This search looked for a minimum direct gap of 1.52 eV, within 0.10 eV, among 13 crystals that contain oxygen. The minimum direct gap was computed candidate by candidate with PBE in the unnamed plane-wave code.

The formation energy of each candidate was known from earlier calculations and is listed below.

| candidate | formation energy (eV/atom) |
|---|---|
| Zr2HfSnO8 (I-42m) | −2.92 |
| ScAlO3 (C2/c) | −3.15 |
| PbGeO3 (R32) | −1.15 |
| ZnSiO3 (Ibam) | −2.22 |
| ZnSnO3 (R3c) | −1.49 |
| KSc2TaO6 (P4mm) | −2.85 |
| Ta2NbVO10 (Pm) | −2.64 |
| MgZn3O4 (R-3m) | −1.62 |
| LiAlO2 (P6_3/mmc) | −2.50 |
| BaSrZr2O6 (Cmmm) | −3.27 |
| Zn6CdO7 (C2/m) | −1.21 |
| Mg4Cd3O7 (R-3m) | −1.91 |
| ScAlO3 (P4/mbm) | −3.01 |

The choice of candidates followed a trend seen in earlier results for crystals that contain oxygen: where the formation energy was higher, the minimum direct gap was mostly smaller.

First, ZnSnO3 was calculated. Its minimum direct gap came out as 1.10 eV.

Since the value fell short of the target, MgZn3O4 was chosen for its lower formation energy of −1.62 eV/atom. Its result was 1.47 eV.

The match was found here, after two runs.